Adjusting the maximum zone-centre phonon frequency without LO shift of Cs3I2Br (I4/mmm) by varying the biaxial strain in the (001) plane

Which biaxial strain in the (001) plane brings the maximum zone-centre phonon frequency without LO shift of Cs3I2Br (I4/mmm) to 79.1 cm⁻¹, within 0.5 cm⁻¹, was established by successive PBEsol calculations with VASP. Only the settings -2.25, -1.5, -0.75 and 0 % can be examined, as the runs are restricted to these values.

Starting at -2.25 %, the calculation gives 83.2 cm⁻¹.
With the first run placed at one end of the range of settings and its result too high, the remaining candidates all lay on one side, and the following run, at -0.75 %, gave 74.7 cm⁻¹.
Drawing a straight line through the last two points suggests a setting of about -1.53 %. The calculation at -1.5 %, the nearest possible value, gives 78.9 cm⁻¹.
This is close enough to the target of 79.1 cm⁻¹, and the search ended after three runs.